For NbMo (Cmmm), the biaxial strain in the (100) plane that brings the volume per atom to 17.19 Å³ within 0.04 Å³ was sought through calculations with PET-OMat-S in UPET. No settings other than -1.5, 0, +1.5 and +3 % can be used in the calculations.

A first run was made at 0 % and gave 16.92 Å³. Because stretching a crystal usually gives it more volume, a value that is too low indicates on which side the next setting should lie. Accordingly, +3 % was tried, with a result of 17.52 Å³.

A straight line through the last two runs reaches the target at about +1.4 %. The nearest available setting, +1.5 %, gave 17.21 Å³. With this, the target was reached to within the tolerance after three runs in total.